### Screening of crystals that contain zirconium for a chosen band gap

Which of 15 crystals that contain zirconium comes to a band gap of 1.19 eV, within 0.10 eV? Calculations with PBEsol in SIESTA 5.4.2, made one candidate at a time, answer this. The geometry of each crystal comes from a prior relaxation with PBE. The following table gives the known mean atomic mass for every candidate.

```
candidate           mean atomic mass (u)
ZrGe3Sn2O9 (P-3m1)                    46
ZrTiZn2O6 (C2/m)                      37
Zr6TiGeO16 (C2)                       38
Zr2W3N5 (R-3m)                        80
ZrRuN2 (R-3m)                         55
ZrHfGe2O8 (I-4)                       45
Zr2HfTa3N6 (Pmm2)                     82
ZrHfCN (R3m)                          74
SrZr2PbO6 (Pmm2)                      57
ZrGeO4 (I-4m2)                        38
Zr5C2N3 (R-3m)                        52
Zr4ZnAlC2 (P-6m2)                     60
ZrTi3O8 (P2/m)                        30
Zr4Hf2C3N3 (C2/m)                     67
ZrAs2S6 (P4_2/m)                      48
```

For crystals that contain zirconium, earlier results indicate that the band gap is mostly smaller where the mean atomic mass is higher. I chose the candidates accordingly. I began with ZrAs2S6, which gave 0.74 eV. As the result was below the target, the next candidate needed a lower mean atomic mass. ZrHfGe2O8, with 45 u, gave 3.68 eV. This is too high, so I turned to a crystal with a higher mean atomic mass: ZrGe3Sn2O9, whose mean atomic mass is 46 u. It gave 1.88 eV. The search produced no crystal with the desired property. The closest value, 0.74 eV, was obtained for ZrAs2S6. According to the computed results and the selection rule, a suitable crystal should have a mean atomic mass between 46 u and 48 u, but none of the candidates still untried has a mean atomic mass in that range.